Among 13 crystals that contain gadolinium, a crystal is sought whose volume per atom is 31.4 Å³ ± 0.5 Å³. Candidates are calculated one by one with PBEsol in VASP. For every candidate the mean atomic mass is available in advance:

```
candidate          mean atomic mass (u)
LiGd (CsCl type)                     82
Gd2Pd2Pb (P4/mbm)                   147
GdY (WC type)                       123
GdIn5Rh (P4/mmm)                    119
GdCN2F (Cmcm)                        43
GdFe5 (P6/mmm)                       73
GdB3O6 (C2/c)                        29
GdAs (NiAs type)                    116
Gd2YO2 (I4/mmm)                      87
GdMn (CsCl type)                    106
LaGdNi4 (F-43m)                      88
Gd2SeO2 (I4/mmm)                     85
Li3GdAg4 (Im-3m)                     76
```

For crystals that contain gadolinium, earlier results indicate that the volume per atom is mostly larger where the mean atomic mass is higher. The search uses this as a guide. The first candidate is Gd2YO2, with a volume per atom of 24.6 Å³. The value is below the target, which calls for a higher mean atomic mass. GdY, at 123 u, gives 31.1 Å³. The tolerance is met, and this crystal is the one looked for. The search took two runs.